**Looking through elemental crystals for a given elastic constant C44**

The goal is an elastic constant C44 of 71.0 GPa, with a tolerance of 8.0 GPa, among 12 elemental crystals. We work through them one by one with PET-OMAD-S calculations in UPET 0.3.1. So before starting, here is the volume per atom of each candidate, as found in earlier calculations.

\begin{tabular}{lrr}
\hline
candidate & structure & volume per atom (Å³) \\
\hline
Ru & hcp & 13.3 \\
Te & Pm-3m & 31.1 \\
Ge & I4/mmm & 24.2 \\
Se & Pm-3m & 21.6 \\
Pd & fcc & 14.5 \\
Ru & fcc & 13.4 \\
Ag & bcc & 16.7 \\
Ca & fcc & 40.5 \\
Y & hcp & 31.3 \\
Os & hcp & 13.9 \\
Re & hcp & 14.6 \\
Sn & fcc & 26.3 \\
\hline
\end{tabular}

Among elemental crystals, a larger volume per atom has mostly gone with a lower elastic constant C44 in earlier results, so we can use the volume per atom as a guide.

Let's begin with Ru (fcc). Its elastic constant C44 is 237.5 GPa. Too high. We go to a larger volume per atom and take Te, whose volume per atom is 31.1 Å³. That gives 1.6 GPa. If we draw a straight line through the last two points, the target sits at a volume per atom near 25.9 Å³. The closest remaining candidate is Sn, at 26.3 Å³, which gives 11.8 GPa. The result is below the target, so we pick a crystal with a smaller volume per atom, namely Se at 21.6 Å³, and get 9.2 GPa. The rule of thumb doesn't hold for Se: the result got further from the target, so other things matter besides the volume per atom. We're under the target, so the next candidate should have a smaller volume per atom. Re has 14.6 Å³, and it comes out at 132.6 GPa. Using a straight line through the two latest results, we'd want a volume per atom of about 18.1 Å³. Among those left, Ag is nearest at 16.7 Å³, and its result is 67.2 GPa. That meets the target of 71.0 GPa within the tolerance, so this crystal is the answer. The search took six runs.